Goal: a density of 9.170 g/cm³ for ZnNi2Ge (Heusler), within 0.010 g/cm³, by varying the pressure. All runs use PBEsol in the unnamed plane-wave code. Calculations can be run at 0, 1.5, 3 and 6 GPa and at no other settings.

A first run at 0 GPa yields 9.050 g/cm³. So far the value is too low. Given that pressure raises the density, 1.5 GPa is run next and produces 9.125 g/cm³. A straight line through the last two runs reaches the target at about 2.4 GPa. The nearest available setting, 3 GPa, gives 9.197 g/cm³. No setting meets the tolerance. 1.5 GPa and 3 GPa are neighbours whose results bracket 9.170 g/cm³, and the closer of the two is 3 GPa at 9.197 g/cm³. Linear interpolation places the target near 2.4 GPa.

The complete list of runs, in chronological order, is as follows.

| pressure (GPa) | density (g/cm³) |
|---|---|
| 0 | 9.050 |
| 1.5 | 9.125 |
| 3 | 9.197 |